**Reaching a target minimum direct gap for LaCuSeO (P4/nmm) by adjusting the biaxial strain in the (001) plane**

In this example we search for a value of the biaxial strain in the (001) plane. At that value, the minimum direct gap of LaCuSeO (P4/nmm) should be 1.567 eV, give or take 0.005 eV. We use PBEsol in CP2K for every run. Only the following settings can be chosen for a run: -2.4, -1.6, -0.8 and 0 %.

Let us start with −2.4 %. The result is 1.635 eV.

The first run sat at one end of the range of settings, and its result came out too high. That leaves settings on one side only. The next run, at −1.6 %, gives 1.600 eV.

Draw a straight line through the last two runs. It reaches the target at about −0.85 %. The nearest available setting is −0.8 %, which gives 1.564 eV.

This is within the tolerance. So the search stops here.